**Finding the biaxial strain in the (0001) plane that gives NiIBr (R3m) the wanted mean nearest-neighbour distance**

The question was at which biaxial strain in the (0001) plane the mean nearest-neighbour distance of NiIBr (R3m) comes to 2.628 Å, within 0.003 Å. I answered it by calculations with PBE+D3(BJ) in VASP 6.6.1. Only the settings -1.5, 0, +1.5 and +3 % can be run, and no values in between.

The calculation at 0 %, the first of the series, gave 2.610 Å. It is known that stretching a crystal usually moves its atoms apart. As the value was too low, the next run used +1.5 %, and the result was 2.627 Å. As this is within the tolerance, no further runs were needed. The search took two runs in total.